# Adjusting biaxial strain in the (110) plane to reach a chosen density in Ba2CaWO6 (I4/m)

This search looks for the biaxial strain in the (110) plane at which Ba2CaWO6 (I4/m) reaches a density of 6.54 g/cm³, within 0.02 g/cm³. I ran the calculations with PET-OMAD-S in UPET 0.3.1. Calculations can be carried out at -1.2, 0, +1.2 and +2.4 % and at no other setting.

At 0 %, the first result was 6.75 g/cm³. The last value was too high. Because stretching a crystal usually lowers its density, I chose +2.4 % for the next run, and it gave 6.53 g/cm³. With 6.53 g/cm³ at +2.4 %, the target of 6.54 g/cm³ is met after two runs.